### Density of TaVO4 (Cmmm) as a function of biaxial strain in the (001) plane

Calculations with PBE in VASP are carried out at several settings of biaxial strain in the (001) plane in order to determine where the density of TaVO4 (Cmmm) reaches 7.186 g/cm³, within 0.010 g/cm³. Calculations are available only at the following settings: -0.8, 0, +0.8 and +1.6 %.

Starting at 0 %, the value obtained is 7.255 g/cm³. With the value too high, the relation that stretching a crystal usually lowers its density determines the side on which to continue. The run at +1.6 % returns 7.100 g/cm³. On a linear estimate from the last two runs, the target lies near +0.71 %. The closest setting available is +0.8 %, and the result there is 7.179 g/cm³. This value agrees with the target of 7.186 g/cm³ within the tolerance, so no further run is required.